The question is which of 10 films with (100) faces that contain germanium reaches a surface energy of 1.373 J/m², to within 0.060 J/m². Each candidate is calculated separately with LDA, using VASP 6.6.1.

Each candidate's mean nearest-neighbour distance is known from earlier calculations. The values are:

```
candidate        crystal structure    film  mean nearest-neighbour distance (Å)
SiGeO4(100)                P-42_1m   8.5 Å                                1.760
Pd2GeSn(100)                Pmn2_1   5.4 Å                                2.493
PdPtSiGe(100)               Pmn2_1   7.2 Å                                2.391
CaBe2Ge2(100)               P4/nmm   7.9 Å                                2.407
Ti2Ni2SiGe(100)             Pmn2_1   7.3 Å                                2.340
ZrNiGe2(100)                Pmn2_1   7.9 Å                                2.450
MgGeN2(100)                 Pna2_1  13.7 Å                                1.862
Ce2SiGe(100)                Pmn2_1   3.9 Å                                2.682
TiNiGe(100)                   Pnma   9.2 Å                                2.333
PtIrGe2(100)                Pmn2_1   3.7 Å                                2.450
```

For films with (100) faces that contain germanium, earlier results give a useful rule: when the mean nearest-neighbour distance is larger, the surface energy is mostly lower. The choice below follows this rule.

Starting with Ti2Ni2SiGe(100), we obtain 2.785 J/m². This is too high, so the next candidate should have a larger mean nearest-neighbour distance. We take Ce2SiGe(100), whose mean nearest-neighbour distance is 2.682 Å. It gives 1.271 J/m². To raise the result, we choose a smaller mean nearest-neighbour distance. The candidate Pd2GeSn(100) (2.493 Å) gives 1.334 J/m². The result lies within the tolerance around the target, which makes this crystal the answer to the search.